The question here is which biaxial strain in the (0001) plane sets the density of ZnSe (wurtzite) to 5.22 g/cm³, within 0.01 g/cm³, and we answer it with PBE calculations in VASP. Only the settings -2, -1, 0, +1 and +2 % are open to calculation.

Our first run uses +2 % and returns 4.93 g/cm³.

The current result is too low. It is known that stretching a crystal usually lowers its density. The search accordingly steps to +1 %, where the value becomes 5.00 g/cm³.

Drawing a straight line through the last two results, we expect the target at about -2.1 %. The nearest setting, -2 %, yields 5.22 g/cm³.

With this value inside the tolerance, no further run is needed.